The task is to find the thickness of a film with (11-20) faces at which Al2AsP (R3m) has an ionisation energy of 5.985 eV, within 0.010 eV. The runs use HSEsol in VASP 6.6.1. The atomic positions and cells were relaxed with PBEsol before this step. Only the following settings are available: 3.9, 7.9, 11.8 and 15.8 Å.

The search begins at 7.9 Å, with a result of 6.048 eV.

Too high. A single run cannot tell which way to go. The next run is at 3.9 Å: 6.345 eV.

Reverse the direction. The run at 11.8 Å gives 6.005 eV.

The value moved toward the target but did not reach it. A run further on, at 15.8 Å, gives 5.981 eV.

The target was 5.985 eV. This result is within the tolerance, so the search ends.